For AgCl (rock salt), the share of Ag replaced by Li is to be found at which the volume per atom comes to 20.1 Å³, with a tolerance of 0.2 Å³. The runs are done with PBEsol in VASP 6.6.1. Runs may be carried out at 0, 25, 50, 75 and 100 %, and at no other settings.

A starting run at 50 % yields 19.0 Å³. The value is too low. Since the direction is not yet known, 0 % is tried next, and 20.2 Å³ is obtained. This result is accepted, as it falls within the tolerance of the target. The search required two runs.